Finding the biaxial strain in the (0001) plane that gives SiC (P6_3mc) the wanted volume per atom

The question here is what biaxial strain in the (0001) plane brings the volume per atom of SiC (P6_3mc) to 10.51 Å³, to within 0.03 Å³. Calculations with Vashishta in LAMMPS 22 Jul 2025 answer it. For this check, the available settings are 0, +1.5, +3 and +4.5 %, so the answer has to come from one of those.

The first calculation, at 0 %, gives 10.29 Å³.

Stretching a crystal usually gives it more volume. Given that the value is too low, +3 % is the sensible next setting, and it gives 10.71 Å³.

A linear estimate gives about +1.6 %. The closest available setting is +1.5 %, with 10.50 Å³.

That meets the target of 10.51 Å³ within the tolerance. The search is finished.